Which of 10 crystals that contain oxygen has a mean nearest-neighbour distance of 2.0848 Å, within 0.0200 Å? To answer this, candidates are calculated one after another with PBEsol in Quantum ESPRESSO. The following table gives the known mean atomic mass of each candidate.

```
candidate    structure  mean atomic mass (u)
YScO3           I4/mcm                    36
CaCo2O4         spinel                    32
V2MnCoO7            C2                    30
Ge2N2O          Cmc2_1                    38
Mg2TiO4         spinel                    23
La2SnPbO6          R-3                    70
Ca3Hf4SnO12       Im-3                    57
CaRhO3            Cmcm                    38
TiSi2O6           C222                    22
CsLaMoO5        P4/nmm                    56
```

The next candidate was chosen using a trend from earlier results for crystals that contain oxygen: a higher mean atomic mass mostly goes with a larger mean nearest-neighbour distance.

Starting with CaCo2O4, the calculated mean nearest-neighbour distance is 1.9580 Å. This is too low, so a crystal with a higher mean atomic mass is next: Ge2N2O, whose mean atomic mass is 38 u. It gives 1.7914 Å. The result of Ge2N2O goes against the rule of thumb and lies further from the target, so the mean atomic mass does not explain everything. The search continues. Since the value is too low, the next candidate is La2SnPbO6, with a higher mean atomic mass of 70 u. Its result is 2.1797 Å. A linear estimate from the last two results points to a mean atomic mass of about 62 u. The closest remaining candidate is Ca3Hf4SnO12, with 57 u, which gives 2.1505 Å. Since the value is too high, the next candidate is CsLaMoO5, with a lower mean atomic mass of 56 u. Its result is 2.0661 Å. This is within the tolerance, and the search ended after five runs with this crystal.